# Selecting the strain along [11-20] under uniaxial stress for a given volume per atom in PSe (P-3m1)

The aim is to determine the strain along [11-20] under uniaxial stress at which the volume per atom of PSe (P-3m1) reaches 19.28 Å³ to within 0.01 Å³. The question is addressed through calculations with PBE+D3(BJ) in GPAW 26.7.0. Runs were possible at 0, +0.75, +1.5 and +2.25 % only, and the discussion below is confined to these settings.

Beginning at 0 %, the first run returns 19.24 Å³. At +0.75 %, the calculation gives 19.28 Å³. This setting was selected because the preceding value was too low and because stretching a crystal usually gives it more volume. This lies within the tolerance, and the search therefore ends after two runs.